**Finding the biaxial strain in the (0001) plane that sets the in-plane stress of Ca3Ag3SbAsP (P-6)**

The in-plane stress of Ca3Ag3SbAsP (P-6) should come to 1.09 GPa, give or take 0.10 GPa. We vary the biaxial strain in the (0001) plane and compute the in-plane stress with PBEsol in VASP 6.6.1. The available settings are -1, -0.5, +0.5 and +1 %. No other settings can be run.

A first calculation at +0.5 % returns 0.58 GPa. Because more stretching needs more tensile stress, a result that is too low calls for a move toward +1 %. That run gives 1.14 GPa. This lies within the tolerance of the target. The search took two runs.